For LaAlO3 (R-3c), the shear strain between [0001] and [11-20] is varied until the minimum direct gap equals 4.0 eV within 0.1 eV. Each run uses PBEsol in VASP. Runs are possible only at the following settings: 0, +1.5, +3 and +4.5 %.

A first calculation at +4.5 % gives 3.5 eV.

The first run used the outermost setting and gave a value that is too low. Only settings on one side remain, so the next run uses +3 %. It gives 3.6 eV.

The value approached the target but did not reach it. The next setting, +1.5 %, lies further on and gives 3.8 eV.

Fitting a straight line to the last two results puts the target near 0.0 %. The run is made at 0 %, the nearest available setting, and gives 4.0 eV.

With this result inside the tolerance of the target, the search is complete.